The lattice parameter c of CoNiCu2 (Pmm2) as a function of share of Cu replaced by Pd

For CoNiCu2 (Pmm2), we seek the share of Cu replaced by Pd at which the lattice parameter c comes to 10.5499 Å within 0.0400 Å, using SevenNet-l3i5 calculations in SevenNet. Calculations are available only at 0, 25, 50 and 75 %, so the answer must be chosen from these settings.

In the first run, at 0 %, the value obtained is 10.1154 Å. The opening run, at the outermost setting, returned a value that is too low. The remaining candidates all lie on one side of it, so 50 % follows, with a result of 10.5591 Å. The result is within the tolerance, which ends the search after two runs.